At which biaxial strain in the (001) plane does the mean nearest-neighbour distance of VPtSiGe (Pm) come to 2.4626 Å, within 0.0020 Å? This is determined below with rev-vdW-DF2 in CP2K. The settings considered here are restricted to -3, -1.5, 0, +1.5 and +3 %.

An initial run is made at +3 % and results in 2.5053 Å. It is known that stretching a crystal usually moves its atoms apart. With the current value too high, the calculation was therefore repeated at 0 %, which yielded 2.4859 Å.

A linear estimate from the last two runs places the target near -3.6 %. The closest setting available is -3 %, and it yields 2.4617 Å. With this value, the target of 2.4626 Å is met within the tolerance, so the search was ended after three runs.